### Target mean nearest-neighbour distance within crystals that contain strontium

Which of 12 crystals that contain strontium has a mean nearest-neighbour distance of 2.58 Å, within 0.03 Å? The mean nearest-neighbour distance is calculated with PET-MAD-S 1.6+D3(BJ) in UPET, one candidate at a time.

Each candidate's mean atomic mass is known beforehand, as listed below.

| candidate | structure | mean atomic mass (u) |
|---|---|---|
| SrF2 | rutile | 42 |
| SrPbCl4 | P4/nmm | 73 |
| SrF2 | fluorite | 42 |
| SrTe | rock salt | 108 |
| Sr2TiSnO6 | I4/m | 44 |
| SrTiO3 | I4/mcm | 37 |
| SrCaZrTiO6 | I-4 | 36 |
| BaSrF4 | P4/nmm | 50 |
| SrHfO3 | Pnma | 63 |
| Sr2SeCl2 | Ibam | 65 |
| SrHfO3 | Cmcm | 63 |
| Sr2SnPbF8 | P4mm | 54 |

The choice is guided by earlier results for crystals that contain strontium: where the mean atomic mass is higher, the mean nearest-neighbour distance is mostly larger as well.

The first candidate is Sr2SeCl2. Its mean nearest-neighbour distance comes out at 2.90 Å. Too high, so next is BaSrF4, with its lower mean atomic mass (50 u). It comes out at 2.57 Å. This is the crystal the search was for, and no further candidate is checked.